The question is which of 11 crystals with the rock-salt structure has a heat capacity at 300 K of 22.47 J/(K·mol of atoms), within 0.10 J/(K·mol of atoms). The heat capacity at 300 K is calculated with PET-OMAD-S in UPET 0.3.1, one candidate at a time.

Known values of mean atomic mass for the candidates are as follows.

| candidate | mean atomic mass (u) |
|---|---|
| MgO | 20 |
| LiI | 67 |
| MgTe | 76 |
| CsF | 76 |
| InAs | 95 |
| CaSe | 60 |
| NaBr | 51 |
| ZnO | 41 |
| AgBr | 94 |
| ScAs | 60 |
| ScP | 38 |

Earlier results show a trend among crystals with the rock-salt structure: the mean atomic mass and the heat capacity at 300 K mostly rise together, so a higher mean atomic mass points to a higher heat capacity at 300 K. The candidates are chosen accordingly.

First, AgBr is calculated, giving a heat capacity at 300 K of 26.00 J/(K·mol of atoms). With the result above the target, the search moves to a lower mean atomic mass and takes NaBr (51 u), which gives 25.79 J/(K·mol of atoms). This is too high, so a crystal with a lower mean atomic mass is next: MgO, with 20 u. It gives 18.96 J/(K·mol of atoms). A straight line through the last two results puts the target at a mean atomic mass of about 36 u. Of the remaining candidates, ScP comes nearest with 38 u and gives 22.42 J/(K·mol of atoms). With this result the crystal sought is found, and no further candidates are examined.